### Dependence of the uniaxial stress of ReW2MoSe8 (P3m1) on strain along [1-100] under uniaxial stress

The strain along [1-100] under uniaxial stress is varied until the calculated uniaxial stress of ReW2MoSe8 (P3m1) comes within 0.300 GPa of 2.560 GPa. All runs use PBE+D3(BJ) in GPAW 26.7.0. The setting can take only the values -2, -1, +1 and +2 %, and no others are available for calculation.

A first calculation at −1 % gives a value of −1.545 GPa. At this stage the result was too low. It is known that more stretching needs more tensile stress. Accordingly, the search moved to +2 %, where the calculated value was 2.593 GPa. This result lies within the tolerance, and the search ended.